## Biaxial strain in the (110) plane and the static permittivity of CsCl (CsCl type)

Search for the biaxial strain in the (110) plane that brings the static permittivity of CsCl (CsCl type) to 9.7, within 0.1. The values are calculated with PBE in VASP. Only the following settings are available: -0.75, 0, +0.75 and +1.5 %.

At +1.5 %, the first run gives 10.8.
The first run used a setting at one end of the range. Its result was too high. Only settings on one side remain. The next run uses 0 % and gives 10.0.
Draw a straight line through the last two results. It meets the target at roughly -0.56 %. Next run: -0.75 %, giving 9.7.
The result is close enough to the target 9.7. No further run is needed.